## The effective electron mass of crystals of space group P-62m and the search for a target value

The task is to find, among 11 crystals of space group P-62m, a crystal with an effective electron mass of 0.35 mₑ within 0.02 mₑ. We calculate one candidate after another with PBE, using GPAW.

The table below lists the band gap for each candidate, taken from earlier calculations.

| candidate | band gap (eV) |
|---|---|
| BaBPF10 | 7.23 |
| SrBPF10 | 7.30 |
| BaLiBi | 0.52 |
| Ba2NaLiBi2 | 0.43 |
| Mg4PCl5 | 2.68 |
| Ba2NaLiP2 | 0.81 |
| Cs5AgS3 | 0.92 |
| CaBPF10 | 7.25 |
| Rb5NaSe3 | 1.08 |
| Mg4PI5 | 1.21 |
| Rb5AgSe3 | 0.85 |

To choose the next candidate, I rely on earlier results for crystals of space group P-62m: those with a larger band gap mostly have a larger effective electron mass. We begin the search with BaLiBi. Its effective electron mass comes out as 0.12 mₑ. Since the last value is too low, the next candidate is Mg4PCl5, with a larger band gap of 2.68 eV. We obtain 0.33 mₑ. That is close enough to 0.35 mₑ, and the search ends with this crystal.